Which of 11 crystals that contain antimony has a Debye temperature of 174.23 K, within 7.00 K? The Debye temperature is calculated with PET-OMat-S in UPET 0.3.1, one candidate at a time. Each candidate's mean atomic mass is known beforehand, as listed below.

| candidate | structure | mean atomic mass (u) |
|---|---|---|
| AlGaSbP | Pmm2 | 62 |
| AlIn6Sb3As4 | R3m | 99 |
| Al4SbAsP2 | R3m | 46 |
| GaAlSb2 | P-4m2 | 85 |
| ScPtSb | half-Heusler | 121 |
| Al3Ga3Sb2As4 | Cm | 69 |
| KSbN2O8 | R-3 | 26 |
| GaInSb2 | C222 | 107 |
| Ni3Sn2Sb2 | C2/m | 94 |
| AlGaIn2BSb5 | C2 | 95 |
| InCo2Sb | P2_1 | 89 |

Among crystals that contain antimony, a higher mean atomic mass has mostly gone with a lower Debye temperature in earlier results, and the choice follows this.

For AlGaIn2BSb5, the first candidate, the result is 232.40 K. The result exceeds the target, so the search moves to a higher mean atomic mass: GaInSb2 (107 u) yields 173.48 K. The match to 174.23 K identifies this crystal as the one sought. Two runs were made in all.